At which biaxial strain in the (100) plane does the maximum zone-centre phonon frequency without LO shift of TiCu (P4/nmm) come to 322.78 cm⁻¹, within a tolerance of 1.00 cm⁻¹? This is established through calculations with r2SCAN using the unnamed plane-wave code. Calculations can be performed only at the following settings: -2.4, -1.2, 0, +1.2 and +2.4 %.

The search begins at +1.2 %, where the result is 307.05 cm⁻¹. The value falls short of the target, but one run gives no indication of the direction to take. A second run at +2.4 % gives 301.19 cm⁻¹. According to a linear estimate from the last two runs, the target lies at about -2.0 %. The calculation is carried out at -2.4 %, the nearest available setting, and produces 322.42 cm⁻¹. The value falls within the accepted tolerance, which brings the search to an end after three runs.

For reference, the runs are tabulated below in the order of their execution.

\begin{tabular}{lr}
\hline
strain (\%) & max. phonon at Γ, no LO shift (cm⁻¹) \\
\hline
1.2 & 307.05 \\
2.4 & 301.19 \\
-2.4 & 322.42 \\
\hline
\end{tabular}